Among 10 crystals that contain aluminium, we look for one with a band gap of 0.94 eV, to within 0.06 eV. Calculations use PBE+D3(BJ) in VASP 6.6.1, one candidate per run. These calculations start from structures that had already been relaxed with r2SCAN. The mean atomic mass of each candidate is already known and listed below:

\begin{tabular}{lr}
\hline
candidate & mean atomic mass (u) \\
\hline
Al8CuAg3 (C222) & 50 \\
InAlN2 (Pmc2\_1) & 42 \\
LaLuAl2O6 (P-3m1) & 46 \\
Al5AsP4 (Imm2) & 33 \\
Al2AsP (Cm) & 40 \\
AlP (zinc blende) & 29 \\
Al3AsP2 (P3m1) & 36 \\
AlIn2BSb4 (Cm) & 94 \\
AlIn3N4 (P6\_3mc) & 53 \\
AlGa2As3 (Imm2) & 65 \\
\hline
\end{tabular}

Earlier results for crystals that contain aluminium show that those with a higher mean atomic mass mostly have a smaller band gap. We use this to guide the choice.

We start with AlP. Its band gap comes out as 1.60 eV. The value is above the target. A higher mean atomic mass is therefore sought, and InAlN2 (42 u) is calculated next, giving 1.37 eV. A straight line through the last two results puts the target at a mean atomic mass of about 66 u. Of the remaining candidates, AlGa2As3 comes closest, with 65 u, and gives 0.95 eV. This crystal meets the target, and the search ends after three runs.